Calculations with PBEsol in Quantum ESPRESSO determine at which pressure the density of SnPbO3 (cubic perovskite) comes to 9.369 g/cm³ within 0.020 g/cm³. The available settings are limited to 0, 2, 4 and 8 GPa.

A first run at 0 GPa gives a value of 9.151 g/cm³. So far the result is too low. From physics, pressure raises the density. This points to 2 GPa, and the run gives 9.261 g/cm³. A straight line through the last two runs reaches the target at about 4.0 GPa. The nearest available setting is 4 GPa, which gives 9.367 g/cm³. The result meets the target of 9.369 g/cm³ within the tolerance, so the search stops after three runs.